We look for a crystal among 11 crystals that contain tin with a mean nearest-neighbour distance of 2.666 Å. A deviation of up to 0.030 Å is accepted. Each candidate is calculated separately with tblite 0.8.0 at the GFN1-xTB level.

Each candidate comes with a known mean atomic mass, shown here.

```
candidate  structure  mean atomic mass (u)
Si5SnN8           Pm                  26.5
Si7SnC8           Cm                  25.7
Ge4SnC3         P3m1                  55.7
Si2GeSn         P3m1                  61.9
W3SnS8          Imm2                  77.2
Ge2Sn3          R-3m                 100.3
GeSn            Pmm2                  95.7
Si6Sn            R3m                  41.0
SiGe2Sn        I-42d                  73.0
Ge3Sn             Cm                  84.1
Si8GeSn3          P1                  54.5
```

Among crystals that contain tin, a higher mean atomic mass mostly goes with a larger mean nearest-neighbour distance. This comes from earlier results. It helps us pick the next candidate. For SiGe2Sn, the first candidate, we get 2.488 Å. Too low. We move to a higher mean atomic mass and try Ge3Sn (84.1 u). The result is 2.503 Å. The result is below the target. The next candidate should have a higher mean atomic mass. We take Ge2Sn3, whose mean atomic mass is 100.3 u, and get 2.653 Å. This crystal matches the target within the tolerance. The search is done.